Calculations with MACE-MPA-0, performed in MACE, are used to determine the strain along [110] under uniaxial stress at which BaTe (rock salt) attains a volume per atom of 44.69 Å³, to within 0.03 Å³. The set of settings at which calculations were possible is limited to -1.5, -0.75, 0, +0.75 and +1.5 %.

The starting point is 0 %, for which the calculation returns 44.41 Å³. The value obtained so far is too low. Since stretching a crystal usually gives it more volume, the next run uses +0.75 %, which gives 44.55 Å³. The last two results, joined by a straight line, indicate a setting of about +1.50 %. The next run uses the closest available value, +1.5 %, and gives 44.69 Å³. The target is thus reached within the tolerance, and the search ends here.